## Target volume per atom among crystals of four elements

Which of 13 crystals of four elements has a volume per atom of 18.53 Å³, to within 1.00 Å³? Calculations with PET-MAD-S 1.6 in UPET 0.3.1, one candidate at a time, answer this. For every candidate, the mean atomic mass is known in advance and is listed below.

```
candidate          mean atomic mass (u)
Rb3KZnP2 (R3m)                    60.40
K2SnPbI6 (P4/mmm)                116.55
TaWSi2Ge2 (Amm2)                  94.37
AlGaCdTe4 (I-4)                  102.79
LaAl2BiO6 (I-42m)                 49.78
TiSnPb2O6 (Fm-3m)                 67.70
ZnCd3Se2S2 (Pm)                   78.08
TaNbAsP (Imm2)                    94.94
Ti3Ta2NbC6 (P3m1)                 55.87
HfNb2CN2 (Imm2)                   67.39
Al3GaInSb5 (Cm)                   87.43
Cd6TeSe4S (Cm)                    95.83
Al2GaInP4 (Amm2)                  45.30
```

Earlier results for crystals of four elements show that those with a higher mean atomic mass mostly have a larger volume per atom, which guides the choice. We start with ZnCd3Se2S2, which gives 25.44 Å³. This is above the target, so we move to a crystal with a lower mean atomic mass, namely HfNb2CN2 (67.39 u), which gives 11.33 Å³. The linear estimate from the last two results is a mean atomic mass of about 72.84 u. The closest remaining candidate is TiSnPb2O6, at 67.70 u, which gives 12.86 Å³. Across three runs, nothing turned up. The results and the search rule together point to a mean atomic mass somewhere between 67.70 u and 78.08 u, and no remaining candidate has a value there. Of those calculated, TiSnPb2O6 came closest, with 12.86 Å³.